# Identification of a crystal with a prescribed bulk modulus among crystals that contain yttrium

The task is to identify which of 9 crystals that contain yttrium has a bulk modulus of 78.3 GPa within 5.0 GPa. Candidates are calculated one after another with PET-MAD-S 1.6, using UPET.

Earlier calculations provide the volume per atom of every candidate, as summarised in the table below.

| candidate | structure | volume per atom (Å³) |
|---|---|---|
| YGa2N3 | Cm | 13.5 |
| YIn5N6 | P31m | 16.0 |
| YHfCu2Si4 | P4mm | 16.4 |
| YSc2InN4 | P2/m | 12.5 |
| YH2 | fluorite | 11.8 |
| YBi2 | Cmce | 30.5 |
| Y2ScAlN4 | P2/m | 12.3 |
| Y6AlGaCd2S14 | P3 | 21.3 |
| YZnAgP2 | P3m1 | 19.4 |

In earlier results for crystals that contain yttrium, the volume per atom and the bulk modulus mostly change in opposite directions. This relation, limited to crystals that contain yttrium, served as a guide in the search. A first calculation is performed for YSc2InN4 and yields a bulk modulus of 176.3 GPa. Since the value is too high, the search moves to a larger volume per atom. For Y6AlGaCd2S14, with 21.3 Å³, 57.2 GPa is obtained. Based on a straight line through the last two values, the target lies at a volume per atom of approximately 19.7 Å³. The closest candidate not yet calculated is YZnAgP2, at 19.4 Å³, and its result is 84.8 GPa. A volume per atom between 19.4 Å³ and 21.3 Å³ is indicated by the search rule together with the results obtained so far. Since no untried candidate has a volume per atom within these bounds, no further calculations were carried out. The closest result, 84.8 GPa, was obtained for YZnAgP2.